Among 13 crystals that contain manganese, one is sought whose maximum zone-centre phonon frequency without LO shift is 132.43 cm⁻¹, within 20.00 cm⁻¹. Each candidate is calculated in turn, using MACE-MPA-0 in MACE 0.3.16.

For each candidate, the mean nearest-neighbour distance is already known from earlier calculations. The following table gives these values.

| candidate | structure | mean nearest-neighbour distance (Å) |
|---|---|---|
| MnFeB2 | P2_1/m | 1.9463 |
| Mn3Fe5 | Cmm2 | 2.4087 |
| MnFe2Ni6Pd3 | Pm | 2.5293 |
| MnHg5Te4Se2 | Cm | 2.7256 |
| Mn3Cr3Bi2 | P-6m2 | 2.6758 |
| MnAg2Sn | Heusler | 2.8992 |
| Sr2MnTeO6 | I4/m | 2.1163 |
| Y2Mn2AlSb | Amm2 | 2.7904 |
| MnCrO4 | Cmmm | 1.9245 |
| SrMn2O4 | Fddd | 2.0210 |
| MnCoPdPt | Pmmm | 2.6889 |
| Mn6TeSe5 | R32 | 2.6799 |
| MnNi6Pt | Pmm2 | 2.5277 |

Earlier work on crystals that contain manganese gives a rule. A larger mean nearest-neighbour distance mostly means a lower maximum zone-centre phonon frequency without LO shift. The search follows this rule. The search begins with Y2Mn2AlSb, which gives 240.08 cm⁻¹. This is too high. So the next candidate should have a larger mean nearest-neighbour distance. It is MnAg2Sn, with a mean nearest-neighbour distance of 2.8992 Å. It gives 131.90 cm⁻¹. This crystal is the one sought. The search took two runs.